The question was at which biaxial strain in the (001) plane the mean nearest-neighbour distance of SiGeSn2O8 (P2/m) comes to 1.8640 Å, within 0.0005 Å. We answered it with r2SCAN+D3(BJ) calculations in the unnamed code. No setting other than -3, -2, -1 and 0 % is accessible to the calculations.

At 0 %, the first calculation gave 1.8714 Å. So far the result is too high. It is known that stretching a crystal usually moves its atoms apart. The search therefore moves to -1 %. There the value is 1.8674 Å. From the last two runs, a linear estimate puts the target at about -1.8 %. The run at the nearest setting, -2 %, yielded 1.8642 Å. This lies within the tolerance of the target value. No further runs are needed.